Finding a crystal with a set shear modulus among crystals that contain cadmium

Question: which of 11 crystals that contain cadmium reaches a shear modulus of 28.11 GPa, within 1.00 GPa? I compute candidates one by one using MACE-MPA-0 in MACE 0.3.16. Earlier calculations give the formation energy of each candidate:

| candidate | structure | formation energy (eV/atom) |
|---|---|---|
| Cd2PI | R-3m | -0.2216 |
| CdHg2S3 | Imm2 | -0.3036 |
| Cd3SeS2 | P-3m1 | -0.4953 |
| GdCdHg | P6_3/mmc | -0.4013 |
| MgZnCd2Se4 | I-4 | -0.8066 |
| CaCd5O6 | P-62m | -1.4684 |
| ZnCdSb2O7 | Imma | -1.4944 |
| Ti3Cd2O8 | R-3m | -2.5172 |
| Al2Cd3SnO8 | Cm | -1.9642 |
| MgZnCd2Te3Se | P1 | -0.6359 |
| ZnCd3O4 | Pm-3m | -1.1589 |

I rely on a trend from earlier results for crystals that contain cadmium: those whose formation energy is higher mostly have a shear modulus that is lower.

The first candidate is ZnCd3O4, and its shear modulus comes out as 47.41 GPa. That is too high, so I turn to a crystal with a higher formation energy: Cd3SeS2, at -0.4953 eV/atom. It gives 28.50 GPa. This crystal fits the requirement. Search complete.